# Selection of a crystal from crystals of three elements by its reflectance at 589 nm

Among 12 crystals of three elements, a crystal with a reflectance at 589 nm of 17.4 %, within 0.8 %, is sought. Calculations with SCAN in VASP are carried out for one candidate after another.

Earlier calculations provide the minimum direct gap of every candidate. The values are shown below.

| candidate | structure | minimum direct gap (eV) |
|---|---|---|
| AgGaS2 | I-42d | 1.4 |
| LiNbO3 | P4mm | 3.0 |
| Ba3PbO4 | Amm2 | 2.6 |
| Ba2SnO4 | I4/mmm | 3.7 |
| AgNbO3 | P4mm | 2.0 |
| MgSiAs2 | I-42d | 1.5 |
| Ba3SnO4 | Amm2 | 2.7 |
| Ca2GeO4 | I4/mmm | 4.3 |
| MgSiO3 | Cmcm | 6.0 |
| CdSiAs2 | I-42d | 1.0 |
| NaNbO3 | P4mm | 2.9 |
| LaAlO3 | R-3c | 4.5 |

The choice was guided by earlier results for crystals of three elements, in which the reflectance at 589 nm is mostly lower where the minimum direct gap is larger.

For the first candidate, CdSiAs2, a value of 41.2 % is found. With the result too high, LaAlO3 is taken next, as its minimum direct gap of 4.5 eV is larger. It gives 12.7 %. The straight line through the two latest results indicates a minimum direct gap of about 3.9 eV. Among those left, Ba2SnO4, at 3.7 eV, is nearest. It yields 11.9 %. The result for Ba2SnO4 has moved away from the target, against the rule of thumb, so the minimum direct gap is not all that counts. The search is continued. A crystal with a smaller minimum direct gap is required, as the last value is too low. NaNbO3, whose minimum direct gap is 2.9 eV, yields 17.0 %. The target of 17.4 % is matched within the tolerance by this crystal, and the search was closed after four runs.